At which share of Se replaced by S does the volume per atom of Se (Pm-3m) reach 22.241 Å³, within 0.300 Å³? Calculations with PET-OMat-S in UPET 0.3.1 answer this. No setting other than 0, 25, 75 and 100 % can be run.

At 0 %, the starting value is 22.796 Å³. With the first run at an extreme setting and its value too high, the search can only continue to one side. 25 % gives 21.308 Å³. The target of 22.241 Å³ falls between the results for 0 % and 25 %, two adjacent settings, and neither result is within tolerance. So no setting fits. The closest is 0 % (22.796 Å³), and a straight line between the two meets the target at roughly 9 %.